This report tracks a search for the strain along [110] under uniaxial stress that brings the density of BaTiO3 (P4mm) to 6.130 g/cm³ within 0.006 g/cm³, using vdW-DF-C09 in SIESTA. At present, runs can be done only at -2.4, -1.2, 0, +1.2 and +2.4 %.

We start at 0 % and obtain 6.075 g/cm³. So far the result is too low, and stretching a crystal usually lowers its density. The search therefore moves to -1.2 %, giving 6.106 g/cm³. A straight line through the last two results meets the target at about -2.1 %, so we run at the nearest available setting, -2.4 %, and get 6.130 g/cm³. That lies within tolerance of the target of 6.130 g/cm³. The search ends after three runs.